### BP (zinc blende): choosing the strain along [110] under uniaxial stress to reach a target volume per atom

This section describes a search: at which strain along [110] under uniaxial stress does the volume per atom of BP (zinc blende) come to 11.35 Å³, within 0.02 Å³? The calculations were done with LDA, using SIESTA. Keep in mind that calculations can be run only at -2, -1, 0, +1 and +2 %, so the answer has to be one of these settings.

The search begins at 0 %, with a result of 11.53 Å³. The result so far is too high, and stretching a crystal usually gives it more volume. On that basis the search continues with -2 %, which returns 11.36 Å³. The result lies within the tolerance, which completes the search after two runs.